Using PBEsol in GPAW, we searched for the biaxial strain in the (0001) plane that brings the minimum direct gap of MgZnO2 (R-3m) to 2.79 eV, with a tolerance of 0.02 eV. Only the settings 0, +1.5, +3 and +4.5 % were available for runs, and no values between them have been computed.

The search opened with a run at 0 %, which gave 2.90 eV.

After the first run, made at an extreme of the range, came out too high, the direction of the search was fixed, and the following run at +1.5 % produced 2.80 eV.

Since this is within the tolerance, the search was complete.